Calculations with PBEsol in the unnamed code were used to find the shear strain between [1-100] and [11-20] at which the mean nearest-neighbour distance of BN (wurtzite) came to 1.5589 Å, to within 0.0007 Å. Runs were available for 0, +1.12, +2.25 and +3.38 %, and only for these.

Starting at +2.25 %, the calculation returned 1.5492 Å. Too low so far. The direction could not be told from one run, so a run at 0 % was added, which gave 1.5590 Å. This was within the tolerance, and the search ended after two runs.